### The density of FeP (Pnma) as a function of biaxial strain in the (001) plane

I looked for the biaxial strain in the (001) plane at which FeP (Pnma) has a density of 6.233 g/cm³, allowing 0.020 g/cm³ either way, and used PET-OMat-S in UPET for every run. Runs can be done at 0, +1.5, +3 and +4.5 % and at no other setting.

I began with a run at 0 % and got 6.367 g/cm³. The current value is too high. Stretching a crystal usually lowers its density, so I chose +3 % as the next setting. It gave 6.110 g/cm³. A straight line through the last two runs reaches the target at about +1.6 %. The nearest setting available is +1.5 %, and it gave 6.235 g/cm³. Since this lies within the tolerance, no further runs were needed. The search took three runs in total.